## Finding a crystal with a set shear modulus among crystals of space group R3c that contain oxygen

There are 16 candidates, all crystals of space group R3c that contain oxygen. The goal is a shear modulus of 135 GPa, with a tolerance of 3 GPa. Calculations use PET-OMat-S in UPET 0.3.1, one crystal at a time.

The mean nearest-neighbour distance of every candidate is known from earlier calculations. It is listed below.

```
candidate  mean nearest-neighbour distance (Å)
TiInO3                                   2.007
CrInO3                                   2.045
MnPtO3                                   2.066
CoSnO3                                   2.063
NaNbO3                                   2.015
CrCoO3                                   1.936
MnSnO3                                   2.087
RuBiO3                                   2.123
TiAlO3                                   1.916
CrRuO3                                   2.020
MgTiO3                                   1.902
ZnSiO3                                   1.838
AlBiO3                                   1.985
LiTaO3                                   1.956
ScAlO3                                   1.928
CoRuO3                                   1.993
```

Among crystals of space group R3c that contain oxygen, a larger mean nearest-neighbour distance mostly goes with a lower shear modulus. Earlier results show this. The choice of candidate follows it.

CrRuO3 is calculated first. It gives 64 GPa. The result is too low. Next is ZnSiO3, with a smaller mean nearest-neighbour distance (1.838 Å). It gives 136 GPa. The result matches 135 GPa. This crystal is the answer.